**Selection of a crystal by maximum zone-centre phonon frequency without LO shift from crystals of space group P2_1/c**

The aim is to find, among 14 crystals of space group P2_1/c, one with a maximum zone-centre phonon frequency without LO shift of 933.01 cm⁻¹, within 30.00 cm⁻¹. Candidates are calculated one after the other with PET-MAD-S 1.6 in UPET.

Each candidate has a mean nearest-neighbour distance from earlier calculations. These are listed below.

```
candidate  mean nearest-neighbour distance (Å)
HfSe2                                     2.65
Na3LuF6                                   2.16
IrSnSe                                    2.53
BeInN                                     1.88
HfTiO4                                    1.97
HfO2                                      2.07
HfS2                                      2.53
CaBeS4                                    2.26
HfWO4                                     2.00
BaBeS4                                    2.31
LiNbO3                                    1.89
BeAgN                                     1.84
WMoO4                                     1.96
AuP2                                      2.26
```

For crystals of space group P2_1/c, earlier results link a larger mean nearest-neighbour distance to a lower maximum zone-centre phonon frequency without LO shift in most cases. Candidates are chosen with this in mind. First, IrSnSe is calculated. Result: 250.89 cm⁻¹. The value is too low. The candidate BeAgN has a smaller mean nearest-neighbour distance, 1.84 Å, and its result is 934.16 cm⁻¹. With this result inside the tolerance, the crystal is identified and the search is complete after two runs.